To find which of 9 crystals of space group Pmm2 has a density of 3.803 g/cm³ within 0.200 g/cm³, candidates are calculated one at a time with LDA in VASP.

The candidates and their known mean atomic mass are as follows:

| candidate | mean atomic mass (u) |
|---|---|
| Al3InAs4 | 61.9 |
| Al3InSb4 | 85.4 |
| Mg2Cd2SeS3 | 56.1 |
| Nb3AlNiMo3 | 81.5 |
| Hf3SiO8 | 57.6 |
| Ni3Cu3Sb2 | 76.3 |
| Cu3Ag3Sb2 | 94.7 |
| Ru2AsO | 73.3 |
| Al3InP4 | 40.0 |

In earlier results for crystals of space group Pmm2, mean atomic mass and density have mostly risen together, a higher mean atomic mass going with a higher density. This helps decide which candidate to try.

The calculation for Ni3Cu3Sb2, the first candidate, gives 9.864 g/cm³. The result is above the target. The next candidate, Al3InP4, has a lower mean atomic mass of 40.0 u and gives 3.130 g/cm³. To bring the value up, a crystal with a higher mean atomic mass is chosen: Mg2Cd2SeS3, at 56.1 u. It gives 3.917 g/cm³. This crystal is the one that was looked for, so the search ends after three runs.